## Transverse strain of ScInN2 (P4/mmm) tuned by strain along [001] under uniaxial stress

Task: find the strain along [001] under uniaxial stress at which the transverse strain of ScInN2 (P4/mmm) reached −0.276 %, within 0.030 %. Calculations were run with r2SCAN in VASP 6.6.1. Only the settings -1, -0.5, +0.5 and +1 % were available for runs.

The first run, at −0.5 %, gave 0.140 %. Result too high. Because a crystal that is stretched in one direction usually shrinks across it, the search moved to +0.5 %, which returned −0.139 %. A linear estimate placed the target at about +0.99 %. The run was made at +1 % instead, as the nearest possible setting, and gave −0.270 %. The run at +1 % gave −0.270 %, which met the target of −0.276 %. This took three runs.